Here's the question. At what thickness of a film with (10-10) faces does the work function of TiMoN2 (P-3m1) reach 3.914 eV, within 0.010 eV? We answer it with PBE calculations in SIESTA. Structures first, then these numbers. The structures were relaxed with PBEsol. Runs are possible at 4.9, 7.4, 9.8 and 12.3 Å. That's the full list.

First run: 4.9 Å. Result: 4.024 eV. Too high at the extreme setting. So we can drop that end and look only the other way. 7.4 Å is next. The result is 3.960 eV. Right direction, too small a step. Next is 9.8 Å. Result: 3.913 eV. Close enough to 3.914 eV. We can stop.